The aim is to find, among 15 crystals that contain gallium, one with a shear modulus of 66 GPa, within 2 GPa. Candidates are calculated one at a time with MACE-MPA-0+D3(BJ) in MACE 0.3.16.

Earlier calculations give the formation energy for each candidate, as listed below.

```
candidate          formation energy (eV/atom)
Al3Ga3P5N (Cm)                        -0.4619
ScGa2InO6 (P-3m1)                     -2.4342
GaIn4As5 (R3m)                        -0.1911
GaAgCl4 (C2/m)                        -1.0213
GaIn3Cd2O8 (R-3m)                     -1.7002
GaSiO3 (P-31m)                        -2.4695
Ga2CdO4 (spinel)                      -1.8597
AlGa5Sb2As4 (P1)                      -0.2446
Ga8Te2Se5S (Pm)                       -0.5339
AlGa3In2Sb6 (Cm)                      -0.0868
MgScGaO4 (Imma)                       -2.9080
LuAl2GaO6 (R3)                        -3.0823
Ga3Te2Se (Cm)                         -0.3860
Al2GaAs2P (Cm)                        -0.4373
AlGa5SbAs5 (P2)                       -0.2899
```

Earlier results for crystals that contain gallium show that those with a higher formation energy mostly have a lower shear modulus, and this guides the choice.

The first candidate is Ga8Te2Se5S, with a shear modulus of 19 GPa.

Since the result is too low, GaSiO3 is chosen for its lower formation energy (-2.4695 eV/atom). It gives 65 GPa.

At 65 GPa, GaSiO3 meets the target. In total, two runs were made.